Target: a band gap of 3.958 eV for SiO2 (P3_121), within 0.090 eV. Parameter: share of Si replaced by Ti. Method: r2SCAN in VASP. The calculations were performed on structures previously relaxed with PBEsol. Calculations are available only at the following settings: 0, 33.3, 66.7 and 100 %.

Run 1 at 33.3 % gives 4.770 eV. The value lies above the target. To fix the direction, a further run at 0 % is made. It gives 6.463 eV. Reversing the direction, a run at 100 % gives 3.896 eV. The result is within the tolerance, so no further runs are needed. Total: three runs. An interpolation between the runs places the exact value of 3.958 eV near 95.3 %.